**Targeting a given Young's modulus within crystals that contain gallium**

Which of 8 crystals that contain gallium reaches a Young's modulus of 78 GPa, to within 2 GPa? Candidates are calculated in turn with PET-OMAD-S in UPET 0.3.1.

Values of the formation energy, known from earlier calculations, are given for each candidate in the table below.

| candidate | structure | formation energy (eV/atom) |
|---|---|---|
| Al5GaAs2N4 | P3m1 | −0.6573 |
| GaAuTe2 | R-3m | −0.1188 |
| Sc2GaN3 | I4/mmm | −1.4085 |
| Ga2BSbAs2 | I-4m2 | 0.0597 |
| Ga3Sb2P | Imm2 | −0.1860 |
| Ga8Bi2SbP5 | R3m | −0.1638 |
| AlGaIn3As3P2 | Cm | −0.2722 |
| Ga5Sb4P | R3m | −0.1362 |

Within crystals that contain gallium, those with a higher formation energy have mostly shown a lower Young's modulus in earlier results, and the selection follows this rule. Al5GaAs2N4 comes first and gives 130 GPa. With the result above the target, the search moves to a higher formation energy and takes AlGaIn3As3P2 (−0.2722 eV/atom), which gives 79 GPa. This is the crystal sought, and the search ends.